Problem: find the strain along [11-20] under uniaxial stress for which the band gap of ScAlN2 (P3m1) is 4.337 eV, within 0.005 eV. Method: calculations with HSE06, carried out in PySCF. These calculations use structures that had already been relaxed with PBE. Calculations can only be carried out at the following settings: 0, +1.2, +2.4 and +3.6 %.

We start at 0 %. The result is 4.392 eV.

Next comes +2.4 %, which gives 4.340 eV. It is chosen because the first run, made at the extreme setting, gave a value that was too high, so only settings on the opposite side are left to try.

This is within the tolerance of the target, so the search ends here.